Among 12 bromine-doped crystals that contain selenium, which one has a change in volume per atom of -1.067 % to within 0.100 %? We calculate the change in volume per atom with rev-vdW-DF2 in VASP, taking one candidate at a time. The table below lists the distance to the site's neighbours of each candidate, as known from earlier calculations.

| candidate | crystal structure | defect | mean distance to neighbours (Å) |
|---|---|---|---|
| TiMo3Te5Se3 | P3m1 | Br-doped, cell of 36 atoms | 2.6521 |
| HfPtSe4 | P-3m1 | Br-doped, cell of 24 atoms | 2.6511 |
| WMoTeSe3 | P3m1 | Br-doped, cell of 24 atoms | 2.6394 |
| PtSn2Se2S4 | P-3m1 | Br-doped, cell of 36 atoms | 2.8843 |
| NbW3Se6S2 | P3m1 | Br-doped, cell of 36 atoms | 2.6365 |
| WMo3Te6Se2 | P3m1 | Br-doped, cell of 36 atoms | 2.6983 |
| Zr2Se3S | P3m1 | Br-doped, cell of 24 atoms | 2.8042 |
| NbMoTe2Se2 | P-6m2 | Br-doped, cell of 24 atoms | 2.5977 |
| TiSeS | P-3m1 | Br-doped, cell of 24 atoms | 2.6610 |
| Nb2WMoSe8 | Pmm2 | Br-doped, cell of 24 atoms | 2.6824 |
| ZrHf2Se3S3 | P3m1 | Br-doped, cell of 36 atoms | 2.7955 |
| GaTlTeSe | R3m | Br-doped, cell of 28 atoms | 2.7365 |

For bromine-doped crystals that contain selenium, earlier results indicate that the change in volume per atom is mostly larger where the distance to the site's neighbours is larger. The choice of candidates follows this trend. The first candidate is Br-doped PtSn2Se2S4. Its change in volume per atom is 2.346 %. The result lies above the target, and we therefore turn to a crystal with a smaller distance to the site's neighbours: Br-doped WMoTeSe3, whose distance to the site's neighbours is 2.6394 Å. It gives -0.934 %. The linear estimate from the last two results is a distance to the site's neighbours of about 2.6295 Å. Among the remaining crystals, Br-doped NbW3Se6S2, with 2.6365 Å, is nearest, and its value is -0.750 %. For Br-doped NbW3Se6S2 the value has moved the wrong way, although the distance to the site's neighbours suggested otherwise. This is a reminder that the distance to the site's neighbours is only a rough guide, and the search continues. Since the value is too high, we choose Br-doped NbMoTe2Se2, which has a smaller distance to the site's neighbours of 2.5977 Å. The calculation yields -1.114 %. With this value inside the tolerance, the search is complete after four runs, and this crystal is the one sought.